### Finding the biaxial strain in the (0001) plane that gives RbScO2 (P6_3/mmc) a chosen volume per atom

The aim here is to find the biaxial strain in the (0001) plane at which the volume per atom of RbScO2 (P6_3/mmc) reaches 14.72 Å³, to within 0.06 Å³. This was done with calculations using PBE in VASP 6.6.1. It should be said that runs could only be carried out at -4.5, -3, -1.5 and 0 %, and no intermediate settings were considered.

The first run, at −4.5 %, gives 13.94 Å³. It is known that stretching a crystal usually gives it more volume. As the result up to this point was too low, this pointed towards −3 %, which gave 14.30 Å³.

The last two runs, joined by a straight line, point to about −1.3 %. At −1.5 %, the closest setting to that, the value is 14.68 Å³. The result is within the tolerance of the target, so the search finished after three runs.